**Locating a wanted electron affinity among sheets that contain antimony**

I ask which of 13 sheets that contain antimony has an electron affinity of 4.496 eV, within 0.050 eV, and calculate the electron affinity for one candidate at a time with LDA in GPAW 26.7.0. Before these calculations I relaxed the crystal structures with a different method, PBE. The following table collects the band gaps of the candidates, taken from earlier calculations.

| candidate | band gap (eV) |
|---|---|
| SnBiSbSe4 | 0.45 |
| BiSbI6 | 2.26 |
| Bi2Sb4Te3Se6 | 0.62 |
| BiSbI2Br4 | 2.38 |
| Sb2Te3 | 0.73 |
| BiSbSeS2 | 0.51 |
| Sc2BiSbTe4Se2 | 0.63 |
| Sb2S3 | 1.10 |
| Bi5SbTe9 | 0.76 |
| Sb2Se3 | 0.72 |
| BiSbBr6 | 2.47 |
| Bi5SbS9 | 0.77 |
| Bi2Sb2Se3S3 | 0.47 |

For sheets that contain antimony, earlier results show that a smaller electron affinity mostly comes with a larger band gap. This guides my choice among the candidates.

For Sc2BiSbTe4Se2, the first candidate, the result is 4.931 eV.

The value exceeds the target. Next comes Sb2S3, with a larger band gap of 1.10 eV, and it gives 4.463 eV.

So Sb2S3 is the answer, with 4.463 eV, found in two runs.